Search over strain along [010] under uniaxial stress for a prescribed mean nearest-neighbour distance of Ni3PtGe4 (Pm)

Target: mean nearest-neighbour distance of Ni3PtGe4 (Pm) equal to 2.4051 Å, tolerance 0.0007 Å. Variable: strain along [010] under uniaxial stress. Method: MACE-MPA-0. Program: MACE 0.3.16. Runs are available only at the following settings: 0, +1.5, +3 and +4.5 %.

The first run is made at 0 % and gives 2.4003 Å. The current result is too low. It is known that stretching a crystal usually moves its atoms apart. Accordingly, +1.5 % is chosen next. Result: 2.4035 Å.

The target has not yet been reached in the direction of the last step, so the setting is moved further, to +3 %. Result: 2.4071 Å. The search ends without a setting that satisfies the tolerance. Adjacent settings +1.5 % and +3 % bracket the target of 2.4051 Å, but both miss it by more than the tolerance. +1.5 % comes closest, with 2.4035 Å. By linear interpolation, the target would be reached at about +2.2 %.